**Finding the strain along [001] under uniaxial stress that gives PbS (rock salt) a target band gap**

We look for the strain along [001] under uniaxial stress at which PbS (rock salt) has a band gap of 0.28 eV, within 0.01 eV, using PBE calculations in Elk 10.4.9. The structures used here had first been relaxed with PBEsol. Calculations are available only at the following settings: -1.5, -0.75, 0, +0.75 and +1.5 %.

At +0.75 %, the result is 0.33 eV. The result exceeds the target. A second run at 0 %, needed to find the direction, yields 0.31 eV. The last step did not go far enough. At -0.75 % the result is 0.28 eV. With this value inside the tolerance, no further runs are needed.